### Finding the biaxial strain in the (0001) plane that gives NaRhO2 (R-3m) a chosen Poisson's ratio

This section asks what biaxial strain in the (0001) plane brings the Poisson's ratio of NaRhO2 (R-3m) to 0.248. A tolerance of 0.002 applies, and the calculations use PBEsol in Quantum ESPRESSO 7.5. Runs can be carried out at 0, +1, +2 and +3 %, and at no other setting.

Starting at 0 %, the calculation returns 0.270.

The first run used an extreme setting, and its value was too high. Only settings on one side therefore remain. The next run uses +1 %. It gives 0.259.

A linear estimate from the last two results points to about +2.0 %. The closest setting that can be used is +2 %. It yields 0.247.

This result is within the tolerance. No further run is needed.